**Control of the volume per atom of GaInSb2 (P-4m2) by way of the strain along [110] under uniaxial stress**

At which strain along [110] under uniaxial stress does the volume per atom of GaInSb2 (P-4m2) reach 31.822 Å³, within 0.020 Å³? Calculations with SCAN in VASP 6.6.1 are used to find out. Only the settings -2, -1, 0, +1 and +2 % can be computed.

The first run, at 0 %, gives 31.600 Å³.

The value so far is too low. Since stretching a crystal usually gives it more volume, the next setting is +2 %. It gives 31.834 Å³.

At +2 %, with 31.834 Å³, the target of 31.822 Å³ is met after two runs.